The aim is to find the pressure at which the density of CoPd3 (P4/mmm) reaches 11.48 g/cm³, within 0.05 g/cm³. This is determined with SevenNet-l3i5 calculations in SevenNet. Runs are available at 0, 4, 8 and 16 GPa and at no intermediate or further settings.

A first run at 4 GPa results in 11.06 g/cm³. The result so far is too low. Since pressure raises the density, the next run used 16 GPa, which gave 11.86 g/cm³.

Drawing a straight line through the last two points puts the target near 10.3 GPa. The run at 8 GPa, the nearest available setting, gives 11.45 g/cm³. This is within the tolerance, so the search ends after three runs.